Share of O replaced by S as a means of setting the density of ZnO (wurtzite)

The question addressed here is what share of O replaced by S gives ZnO (wurtzite) a density of 5.760 g/cm³, allowing a deviation of 0.080 g/cm³. It is answered by calculations with PBEsol in the unnamed code. The setting may take the values 0, 12.5, 50, 75 and 100 % and no others.

The search begins at 12.5 %, where the result is 5.518 g/cm³.

The value is too low. To establish which way to move, a further run is made at 0 %, with the result 5.737 g/cm³.

The tolerance is satisfied with this run, which concludes the search after two runs.